The question is at which uniaxial strain along z the shortest interatomic distance of ZrSi2 (Cmcm) reaches 2.397 Å, within 0.002 Å. We answer it with PBE calculations in the unnamed plane-wave code. Only -2.57, -2.15, 0 and +5.05 % are possible settings for a run here.

We start at 0 % and get 2.420 Å. The current value is too high, and stretching a crystal usually moves its atoms apart. So the next run uses −2.15 %. The result is 2.396 Å. That is inside the tolerance. No further runs are needed. For exactly 2.397 Å, interpolation gives a setting of about −2.060 %.